## A screen of crystals that contain lanthanum by formation energy

We look for a crystal with a formation energy of -2.7003 eV/atom, allowing 0.1000 eV/atom, among 11 crystals that contain lanthanum. One candidate at a time is calculated with PBEsol in VASP.

Values of the volume per atom for all candidates, known from earlier calculations, are given here.

```
candidate             volume per atom (Å³)
LaScSe3 (P3m1)                       25.48
LaLuBiAs (R3m)                       28.36
Li2La2Si2Sn (Cmc2_1)                 22.05
Ba2LaNbO6 (C2/m)                     15.80
La2Sc2Si3 (P-6m2)                    28.09
LaY3O6 (P3m1)                        13.93
LaBi3O8 (Cm)                         14.86
LaV2PbO5 (P4/mmm)                    12.46
La2VZnO6 (P4/mmm)                    11.69
LiLaSO (P4/nmm)                      17.03
LaPd2Si2 (I4/mmm)                    17.83
```

Earlier data on crystals that contain lanthanum show a tendency that helps here. Those with a larger volume per atom mostly also have a higher formation energy, and the next candidate is chosen accordingly. The first calculation, for LaLuBiAs, gives a formation energy of -1.1710 eV/atom. Since the result lies above the target, we turn to a crystal with a smaller volume per atom. This is LaPd2Si2, at 17.83 Å³, and it gives -0.9862 eV/atom. Contrary to the rule of thumb, LaPd2Si2 takes the value further from the target. Clearly the volume per atom is not the only factor, and we go on. Since the result lies above the target, we turn to a crystal with a smaller volume per atom. This is La2VZnO6, at 11.69 Å³, and it gives -2.7685 eV/atom. This is close enough to -2.7003 eV/atom, so this crystal is the answer to the search.